Which of 13 films that contain yttrium has a surface energy of 0.6 J/m², within 0.1 J/m²? Candidates were calculated one after another with MACE-MPA-0 in MACE 0.3.16. For each candidate, the table below lists the mean nearest-neighbour distance from earlier calculations.

```
candidate        crystal structure    film  mean nearest-neighbour distance (Å)
YC2(001)                    I4/mmm  15.4 Å                               1.6758
NaYBi(100)                  I4/mmm   4.5 Å                               3.1334
LuYO3(11-20)                  P3m1   5.5 Å                               2.1329
YMgTl(10-10)                 P-62m  19.6 Å                               3.0195
YPd2Ge2(100)                I4/mmm   4.2 Å                               2.5926
YScAlN3(11-20)                P3m1   4.7 Å                               2.0494
YSc2N3(001)                   Cmcm   7.0 Å                               2.2159
YSc4N5(001)                   I4/m   9.1 Å                               2.1985
YAuPb(110)            half-Heusler  11.9 Å                               2.9247
YAl2InN4(11-20)               P3m1   5.1 Å                               1.9333
YScInN3(010)                  Imm2   7.1 Å                               2.2944
YScN2(110)                  P4/mmm   7.1 Å                               2.2820
YCo2Ge2(100)                I4/mmm   3.9 Å                               2.4190
```

In earlier results for films that contain yttrium, those with a larger mean nearest-neighbour distance were mostly found to have a lower surface energy, and the candidates were selected accordingly. Starting with YScInN3(010), we obtain a surface energy of 1.0 J/m². Being too high, the value calls for a larger mean nearest-neighbour distance. For YAuPb(110), with 2.9247 Å, the result is 0.9 J/m². Next, NaYBi(100) was chosen for its larger mean nearest-neighbour distance of 3.1334 Å, since the previous value was too high. It yields 0.6 J/m². No other candidates were needed, because this crystal meets the target of 0.6 J/m² within the tolerance.